## Which value of the share of In replaced by Al gives GaInP2 (Cm) the required band gap

In this exercise we ask at which share of In replaced by Al the band gap of GaInP2 (Cm) reaches 0.825 eV, within 0.005 eV. We answer it with r2SCAN calculations in VASP. The available settings are limited to 0, 33.3, 66.7 and 100 %.

Run one is at 66.7 % and yields 0.868 eV.
Since the result is too high and one point says nothing about the trend, we also try 100 %. This gives 0.982 eV.
The direction was wrong, so the next setting is 33.3 %, on the other side. The result is 0.841 eV.
The last step went the right way but not far enough, so we go further to 0 %. This gives 0.815 eV.
Neither 0 % nor 33.3 % gives a result within the tolerance, although the target of 0.825 eV lies between them and they are neighbouring settings. The nearer one is 0 %, at 0.815 eV. If we join the two results with a straight line, the target is reached at about 13 %.